Which of these 11 crystals that contain cobalt reaches a mean nearest-neighbour distance of 2.57 Å, to within 0.01 Å? Candidates were calculated one by one, r2SCAN in VASP 6.6.1.

Mean atomic mass is available for all candidates beforehand:

```
candidate     structure  mean atomic mass (u)
Co3PdGe4             Pm                 71.72
AlCoCuRu           P4mm                 62.63
CoNiO3              R-3                 33.12
CoCu          NiAs type                 61.24
CoNi4Si10          C2/m                 38.30
CoNi12PdPt2        Fmm2                 78.74
CoCu2S4            Imma                 44.89
Fe3Co4Ni2Sn3      P-3m1                 73.07
CoRu          CsCl type                 80.00
TiTaAl3Co3         Pmm2                 60.82
Ti2Co3Ir3          R-3m                106.15
```

Among crystals that contain cobalt, a higher mean atomic mass has mostly gone with a larger mean nearest-neighbour distance in earlier results, so the search uses that. I started with Co3PdGe4. Result: 2.35 Å. Below target, so the next candidate has a higher mean atomic mass: Ti2Co3Ir3 at 106.15 u. It gives 2.62 Å. Too high. Moving to a lower mean atomic mass, I ran CoRu (mean atomic mass 80.00 u) and got 2.58 Å. That is close enough to 2.57 Å to be within the tolerance, so this crystal is the one sought.